# Which of the crystals that contain ruthenium has the wanted density of states near the Fermi level?

The task is to find which of 15 crystals that contain ruthenium has a density of states near the Fermi level of 0.827 states/eV per atom, within 0.020 states/eV per atom. The density of states near the Fermi level is calculated one candidate at a time with PBE in Quantum ESPRESSO 7.5. We already have the mean nearest-neighbour distance of each candidate from previous calculations. They are:

```
candidate    structure  mean nearest-neighbour distance (Å)
Ba2VRuO6        P4/mmm                                2.133
NbAl2Ru3         P-3m1                                2.621
PtRu3            P-6m2                                2.644
NiRuSi3           I4mm                                2.382
Ti2TaRu3Ge3       Amm2                                2.549
BaSrRu2O6        Fm-3m                                2.169
Ru6WMo           P-6m2                                2.697
ScRu3C           Pm-3m                                2.205
CoRuSi2           P4mm                                2.335
Sc2Cu3Ru3C2      P-4m2                                2.158
Ca2NbRuO6         I4/m                                2.086
TiRu2W            Pmma                                2.608
Co2AgRu           P3m1                                2.516
Al2Cu3Ru3         R-3m                                2.570
ZrRu3B2         P6/mmm                                2.294
```

For crystals that contain ruthenium, earlier results suggest a trend: the mean nearest-neighbour distance and the density of states near the Fermi level tend to rise together, so those with a larger mean nearest-neighbour distance mostly have a higher density of states near the Fermi level. This guides which one to pick. For the first run I took NbAl2Ru3, and the result is 0.456 states/eV per atom. The value is too low. Going to a larger mean nearest-neighbour distance leads to Ru6WMo at 2.697 Å, which gives 1.050 states/eV per atom. The last two results, joined by a straight line, reach the target at a mean nearest-neighbour distance near 2.668 Å. PtRu3 is the nearest remaining candidate, at 2.644 Å, and comes out at 0.841 states/eV per atom. This is close enough to the target of 0.827 states/eV per atom, so the search ends here, after three runs.